The objective was a minimum direct gap of 2.683 eV, within 0.100 eV, from one of 16 crystals that contain lead. Candidates were calculated one after another in GPAW 26.7.0 with PBEsol. The geometries used were taken from prior relaxations with r2SCAN. The candidates and their known mean atomic mass were as follows.

| candidate | structure | mean atomic mass (u) |
|---|---|---|
| Pb4Se3S | Pmmm | 137.2 |
| PbZrO3 | Amm2 | 69.3 |
| BaSr2Hf4PbO12 | I4/mmm | 71.3 |
| CsPbI3 | cubic perovskite | 144.2 |
| ZrTiPb2O6 | R3m | 64.9 |
| Pb2SbBr | P3m1 | 154.0 |
| MgPb2Te2Se | I4mm | 128.8 |
| PbSO3 | P2_1/m | 57.5 |
| SrPbTe2 | R-3m | 137.5 |
| PbCl2 | Pnma | 92.7 |
| CsPbBr3 | Pnma | 116.0 |
| NbPb2BiO6 | I4/m | 81.2 |
| Ti2SnPb3O9 | Pm | 65.3 |
| BaPb3O4 | I4mm | 102.9 |
| Ge2PbTe3 | Immm | 122.5 |
| SnPb3Te2Se2 | Pm | 144.2 |

The choice was guided by earlier results for crystals that contain lead, among which a higher mean atomic mass mostly went with a smaller minimum direct gap.

1. A first calculation for Pb4Se3S returned 0.185 eV.
2. To bring the value up, a lower mean atomic mass was needed. Ti2SnPb3O9, at 65.3 u, was calculated and returned 2.115 eV.
3. The value was below the target. PbSO3 followed, with a lower mean atomic mass of 57.5 u, and yielded 3.111 eV.
4. Drawing a straight line through the last two points gave a mean atomic mass of about 60.9 u. ZrTiPb2O6, with 64.9 u, was nearest among those left and yielded 2.722 eV.

This crystal fulfilled the target, 2.683 eV, and the search ended after four runs.